## Finding the biaxial strain in the (001) plane that gives GaAs (zinc blende) the mean nearest-neighbour distance we want

We now use GPAW and PBE to find out at what biaxial strain in the (001) plane the mean nearest-neighbour distance of GaAs (zinc blende) comes to 2.4860 Å, allowing a tolerance of 0.0020 Å. Each calculation has to use one of the settings listed here: -1.2, 0, +1.2 and +2.4 %.

A first run at 0 % returns 2.4977 Å. At the moment the value is too high. It helps to recall that stretching a crystal usually moves its atoms apart. Following this, we choose -1.2 %, and the result is 2.4865 Å. This lies within the tolerance, so the search is finished after two runs.